The aim is to find which of 10 crystals that contain gallium has a volume per atom of 29.58 Å³, within 0.80 Å³. The volume per atom is calculated for one candidate at a time with r2SCAN+D3(BJ) in the unnamed plane-wave code. For every candidate, the mean atomic mass is known beforehand, as shown below.

\begin{tabular}{lrr}
\hline
candidate & structure & mean atomic mass (u) \\
\hline
YGa4N5 & C2/m & 44 \\
Ga2In3As5 & R3m & 86 \\
Sc2GaN3 & Immm & 34 \\
Sr6GaN5 & P6\_3/mcm & 55 \\
ScZn2Ga3O8 & R-3m & 37 \\
GaS & P6\_3mc & 51 \\
AlGa3InSb5 & R3m & 96 \\
Ga3In3Te4Se2 & Cm & 102 \\
GaTlTeSe & P-6m2 & 120 \\
GaInSb2 & R3m & 107 \\
\hline
\end{tabular}

Among crystals that contain gallium, a higher mean atomic mass has mostly come with a larger volume per atom in earlier results. The search used this to decide which candidate to try.

The first candidate is Sc2GaN3, and its volume per atom comes out as 10.66 Å³.

This is too low, so a crystal with a higher mean atomic mass is next: Ga3In3Te4Se2, whose mean atomic mass is 102 u. It gives 31.91 Å³.

The last two results give a linear estimate of about 95 u for the mean atomic mass. Among the candidates left, AlGa3InSb5 is closest with 96 u, and its result is 29.75 Å³.

This crystal meets the target within the tolerance, which ended the search after three runs.